A crystal with the wanted substitution energy among lead-doped crystals

Among 14 lead-doped crystals, I look for one with a substitution energy of 5.8 eV, within 0.3 eV, calculating one candidate at a time with PBEsol in the unnamed plane-wave code.

Earlier calculations give the change in volume per atom for each candidate, listed below.

\begin{tabular}{lrrr}
\hline
candidate & crystal structure & defect & change in volume (\%) \\
\hline
TaVC2 & R-3m & Pb-doped, cell of 28 atoms & 3.02 \\
MgGaInO4 & R3m & Pb-doped, cell of 28 atoms & 2.29 \\
PdSe2 & Pa-3 & Pb-doped, cell of 24 atoms & 6.00 \\
Co3PdSi3Ge & R3 & Pb-doped, cell of 32 atoms & 2.98 \\
AlAgHg2S4 & I-42m & Pb-doped, cell of 40 atoms & 2.77 \\
Sc3InN & Pm-3m & Pb-doped, cell of 35 atoms & 0.13 \\
NaTiO2 & R3m & Pb-doped, cell of 28 atoms & 8.34 \\
InNi & P6/mmm & Pb-doped, cell of 36 atoms & 0.41 \\
In4BSb3As2 & R3m & Pb-doped, cell of 30 atoms & 1.17 \\
SrSc2O4 & Cmcm & Pb-doped, cell of 42 atoms & 2.30 \\
CaAl2 & cubic Laves & Pb-doped, cell of 48 atoms & 1.16 \\
Ba2SnO4 & I4/mmm & Pb-doped, cell of 35 atoms & 1.55 \\
NaSn2 & C2/m & Pb-doped, cell of 24 atoms & 0.77 \\
Ta3NbC4 & Cmmm & Pb-doped, cell of 32 atoms & 2.48 \\
\hline
\end{tabular}

For lead-doped crystals, earlier results show the change in volume per atom and the substitution energy mostly rising together. I use this to pick the next candidate.

Pb-doped Ba2SnO4 goes first, at 2.7 eV. Since the result lies below the target, I pick Pb-doped Co3PdSi3Ge, whose change in volume per atom is larger at 2.98 %. It gives 2.4 eV. Pb-doped Co3PdSi3Ge goes the wrong way, contrary to the rule of thumb. The change in volume per atom alone does not decide the result. Since the result lies below the target, I pick Pb-doped PdSe2, whose change in volume per atom is larger at 6.00 %. It gives 0.9 eV. The result for Pb-doped PdSe2 moves away from the target, against the rule of thumb, so the change in volume per atom is not all that counts. Since the result lies below the target, I pick Pb-doped NaTiO2, whose change in volume per atom is larger at 8.34 %. It gives 5.8 eV. That is within the tolerance, so this is the crystal the search was for.